## Matching an effective hole mass specification within crystals that contain zinc

Using VASP with PBE, 12 crystals that contain zinc are screened one at a time for an effective hole mass of 1.32 mₑ, within 0.05 mₑ.

Below are the candidates with their band gap, obtained in earlier calculations.

| candidate | structure | band gap (eV) |
|---|---|---|
| Zn3Cd5Se8 | Cm | 0.59 |
| ZnCd2TeSe2 | P3m1 | 0.48 |
| Zn5CdO6 | Pmm2 | 0.36 |
| ZnSnBi2O6 | Cm | 1.70 |
| Mg2Zn3Te4Se | R3m | 0.61 |
| Zn2Cd2SeS3 | Fmm2 | 1.13 |
| ZnAl3GaCdO8 | P-1 | 1.93 |
| Mg5ZnSe6 | Cmmm | 0.62 |
| Mg2Zn2Te3Se | R3m | 1.22 |
| ZnCd2Te2Se | Imm2 | 0.48 |
| Mg3Zn5Te8 | Cm | 1.37 |
| Ca2ZnCdO4 | Pm | 1.51 |

Among crystals that contain zinc, a larger band gap has mostly gone with a larger effective hole mass in earlier results, and the search uses this as a guide.

Mg2Zn2Te3Se was calculated first and gives 0.28 mₑ. Since the result falls short, ZnAl3GaCdO8 is chosen for its larger band gap of 1.93 eV. Result: 1.31 mₑ. This is the crystal the search was looking for, so it ends here.